For Zr2Hf2SeS7 (Cm), the pressure is sought at which the minimum direct gap comes to 3.763 eV, with a tolerance of 0.030 eV. The runs are CAM-B3LYP calculations performed in VASP. All values refer to crystal structures that had been relaxed with HSE06 in an earlier step. Calculations can be carried out only at 0, 2, 4 and 8 GPa.

The first run, at 4 GPa, gives 3.456 eV. The value falls short of the target. Since one run does not indicate the direction of change, a second calculation is made at 2 GPa. It gives 3.602 eV.

From a linear estimate based on the last two runs, the target lies at about -0.2 GPa. The next run is therefore made at 0 GPa, the nearest available setting, and gives 3.747 eV. With this result inside the tolerance, the search ends.

The following table collects all runs described above, in chronological order.

| pressure (GPa) | minimum direct gap (eV) |
|---|---|
| 4 | 3.456 |
| 2 | 3.602 |
| 0 | 3.747 |